Among 13 crystals of space group P4mm, one was sought whose volume per atom came to 23.34 Å³, to within 0.90 Å³. The candidates were calculated one by one with PBE, using the unnamed code. For every candidate, the mean atomic mass had been known beforehand. The values are given below.

| candidate | mean atomic mass (u) |
|---|---|
| Sc2GaN3 | 33.61 |
| ScBiTe3S | 111.47 |
| Cd3SnO | 94.39 |
| BiAsSe | 120.96 |
| AlIn2Sb3 | 103.65 |
| Cd3CuO | 83.36 |
| GeSn3O4 | 61.59 |
| Ti4H | 38.50 |
| B2P3 | 22.91 |
| Sr4Ta2O | 104.05 |
| OsWP3 | 93.40 |
| Al3RuGe2 | 54.55 |
| Si2Sn5 | 92.82 |

Previous results had indicated that, among crystals of space group P4mm, a higher mean atomic mass usually meant a larger volume per atom, and candidates were chosen with this in view.

The search began with ScBiTe3S, which gave 47.41 Å³. The result exceeded the target, and a candidate with a lower mean atomic mass was chosen, B2P3 at 22.91 u. This gave 13.49 Å³. By a linear estimate through the last two results, the target lay at a mean atomic mass of about 48.63 u. Of those not yet calculated, Al3RuGe2, at 54.55 u, came closest. It gave 16.85 Å³. Since the result was too low, the search moved to Cd3CuO, a crystal with a higher mean atomic mass of 83.36 u. Its value was 17.15 Å³. The value lay below the target. The next candidate therefore had a higher mean atomic mass: Sr4Ta2O, with 104.05 u, which gave 32.25 Å³. A straight line through the last two results put the target at a mean atomic mass of about 91.84 u. Of the candidates left, Si2Sn5 came nearest, at 92.82 u, and it gave 25.88 Å³. At this stage the search was ended, having found no crystal that met the requirement. The guiding rule, applied to the results so far, called for a mean atomic mass between 83.36 u and 92.82 u. The untried candidates were examined and none lay within those bounds. Si2Sn5 had given the nearest result, with 25.88 Å³.